The task is to determine the biaxial strain in its plane at which the mean nearest-neighbour distance of WTeS (single layer) reaches 2.5348 Å, within 0.0007 Å. This is addressed by calculations with PBE in VASP 6.6.1. Calculations are available only at the following settings: -1, -0.5, 0, +0.5 and +1 %.

The first run, at 0 %, gives 2.5378 Å.
At this stage the result is too high. It is known that stretching a crystal usually moves its atoms apart. The search therefore moves to −1 %, where the value is 2.5315 Å.
A straight line through the last two runs reaches the target at about −0.48 %. The nearest available setting is −0.5 %, which gives 2.5347 Å.
This is within the tolerance of the target, and the search ends.